Search among films that contain carbon for a given electron affinity

Task: find which of 11 films that contain carbon has an electron affinity of 1.855 eV, within 0.090 eV. The electron affinity is calculated for one candidate at a time with PBE0@PBE in GPAW 26.7.0. Crystal structures come from a prior relaxation with PBE. From earlier calculations, the candidates have the following values of band gap:

| candidate | crystal structure | film | band gap (eV) |
|---|---|---|---|
| TaGaC2(11-20) | R3m | 5.2 Å | 1.4 |
| SrCO3(110) | Pnma | 5.6 Å | 6.0 |
| Al2CS(11-20) | R3m | 6.9 Å | 2.7 |
| Si2CN4(100) | Aea2 | 11.1 Å | 5.9 |
| Li2CO3(001) | C2/c | 11.5 Å | 7.5 |
| Na4ZrCO6(100) | C2 | 14.0 Å | 5.1 |
| SiC(10-10) | P6_3mc | 10.7 Å, H-capped | 4.2 |
| LiBC(11-20) | P6_3/mmc | 6.9 Å | 2.3 |
| SiCO4(010) | Cc | 3.9 Å | 8.7 |
| Li2CN2(100) | I4/mmm | 3.7 Å | 5.3 |
| SiC3(11-20) | R3m | 5.7 Å | 1.9 |

In earlier results on films that contain carbon, band gaps and electron affinities mostly move in opposite directions, a larger band gap going with a smaller electron affinity. The search relies on this. First, Li2CO3(001) is calculated. Its electron affinity is 0.402 eV. Since the value is too low, the next candidate is SiC(10-10), whose band gap is smaller (4.2 eV). Result: 1.733 eV. This is too low, so the next candidate has a smaller band gap: Al2CS(11-20), with 2.7 eV. It gives 3.136 eV. The search ended without a match. Based on the results so far and the search rule, the wanted crystal should have a band gap between 2.7 eV and 4.2 eV, but no untried candidate falls in that range. The closest result was that of SiC(10-10), at 1.733 eV.